# Determination of the strain along [001] under uniaxial stress at which NbMo3Se8 (Pmm2) attains a prescribed transverse strain

The following question is considered: at which strain along [001] under uniaxial stress is a transverse strain of -0.29 % obtained for NbMo3Se8 (Pmm2), within 0.06 %? It is answered by calculations with r2SCAN+D3(BJ) in VASP. The settings open to calculation are restricted to -3, -1.5, +1.5 and +3 %.

The first run, at -1.5 %, gives 0.34 %. Because the current result is too high and a crystal that is stretched in one direction usually shrinks across it, the search proceeds to +1.5 %. The value found there is -0.32 %. The target of -0.29 % is reached at +1.5 %, where -0.32 % is found, and the search is concluded after two runs.